Finding the pressure that gives CaO (rock salt) a desired band gap

For CaO (rock salt), the pressure is sought at which its band gap comes to 6.43 eV, within 0.01 eV, by means of PBE0 calculations performed with PySCF 2.15.1. Before these calculations were carried out, the crystal structures had been relaxed with a different method, PBEsol. Calculations are available only at 0, 5, 10, 15 and 20 GPa, so the answer can be given only in terms of these settings.

The search begins at 5 GPa, where the calculation yields 6.45 eV.

With the value too high and only one point available, it is unclear which way the setting should move, so a further run is made at 10 GPa, where the result is 6.42 eV.

The result is thus within the tolerance, which concludes the search after two runs.

If one interpolates between the runs, exactly 6.43 eV is expected at about 8.33 GPa.